Using strain along [001] under uniaxial stress to adjust the transverse strain of BaSrTi2O6 (Fm-3m)

Calculations with PBE in Quantum ESPRESSO are used to answer one question: at which strain along [001] under uniaxial stress does BaSrTi2O6 (Fm-3m) reach a transverse strain of 0.41 %, within 0.04 %? Runs can only be made at -1.6, -0.8, +0.8 and +1.6 %.

At -0.8 %, the starting point, the value comes out as 0.21 %. Here the result is too low. Since a crystal that is stretched in one direction usually shrinks across it, we can tell where to look rather than guess. The next run uses -1.6 %, and it yields 0.42 %. The result lies within the tolerance, so no further runs are needed. For exactly 0.41 %, interpolation between the runs suggests a setting of about -1.562 %.